Setting the lattice parameter a of NbAl6W (P4/mmm) by pressure

We need the pressure that brings the lattice parameter a of NbAl6W (P4/mmm) to 3.7666 Å, within 0.0060 Å. Runs are made with rev-vdW-DF2 in CP2K 2026.2. We can run at 0, 4, 8, 12 and 16 GPa and at no other setting.

Start at 16 GPa. Result: 3.7123 Å. It is known that pressure usually shortens the lattice parameters. The value is too low, so 8 GPa is the next setting. It gives 3.7680 Å.

This is within the tolerance. The search ends after two runs. An exact 3.7666 Å would fall near 8.20 GPa, interpolated between runs.